### Screening crystals of four elements for a target effective electron mass

Among 14 crystals of four elements, one is wanted with an effective electron mass of 0.47 mₑ, give or take 0.02 mₑ. The effective electron mass comes from LDA calculations in GPAW, run for one candidate at a time. The crystal structures were relaxed with PBEsol before these calculations. Earlier calculations already give the band gap for every candidate, as listed here.

```
candidate,structure,band gap (eV)
MgZnGeO4,Imma,1.988
BaSrTi2O6,P4/mmm,1.763
Mg2ZnCdS4,Pm,1.875
Ca6As3BrCl2,P31m,1.567
MgAg2SiTe4,I-4,0.723
AlGaIn2O6,P-6m2,1.770
LuAlGa2O6,Cm,2.858
BaSn2PbO6,I4mm,0.941
ZrSiGe4N8,R3m,1.857
CsRbAu2Te2,Pmm2,0.896
Ga5InAs3P3,Cm,0.578
BaSrHf2O6,R3m,3.544
Be2GaCuS4,I-42m,2.211
Li2Ga2TeSe3,C2,1.864
```

Earlier results for crystals of four elements show that those with a larger band gap mostly have a larger effective electron mass, which helps guide the choice.

First up is MgAg2SiTe4, with a result of 0.09 mₑ. Too low. Moving to a larger band gap, the next choice is LuAlGa2O6 (2.858 eV), which yields 0.33 mₑ. That is too low, so the next candidate has a larger band gap: BaSrHf2O6, with 3.544 eV. It gives 0.46 mₑ. That is close enough to 0.47 mₑ, which makes this the crystal the search was after.